Here 12 crystals that contain selenium are screened for a band gap of 6.719 eV, within 0.100 eV. The band gap of each candidate is computed separately with G0W0@PBEsol in VASP 6.6.1. Structural relaxation preceded these calculations and was done with r2SCAN+D3(BJ). The mean atomic mass of each candidate is already known and listed below.

\begin{tabular}{lrr}
\hline
candidate & structure & mean atomic mass (u) \\
\hline
Ga2SeS & P-6m2 & 62.62 \\
H2SeO3 & P1 & 21.50 \\
GaSeBr7 & Pc & 78.67 \\
Al4Se3S & P3m1 & 47.11 \\
Ga2SeS & R3m & 62.62 \\
ZrSeS & P6\_3mc & 67.42 \\
GaSe & R3m & 74.35 \\
GaSe & P-6m2 & 74.35 \\
HfSe2 & CdI2 type & 112.14 \\
In4Se3S & P3m1 & 91.03 \\
Zr3TiSe4S4 & Cm & 63.81 \\
Ga2TeSe & P6\_3mc & 86.50 \\
\hline
\end{tabular}

For crystals that contain selenium, earlier results link mean atomic mass and band gap. Those with a higher mean atomic mass mostly have a smaller band gap. This relation guides the choice.

The search starts with ZrSeS, which gives 1.380 eV. Since the result is too low, H2SeO3 is chosen next for its lower mean atomic mass of 21.50 u. It yields 6.758 eV. This value is within the tolerance. The search thus ends after two runs with this crystal.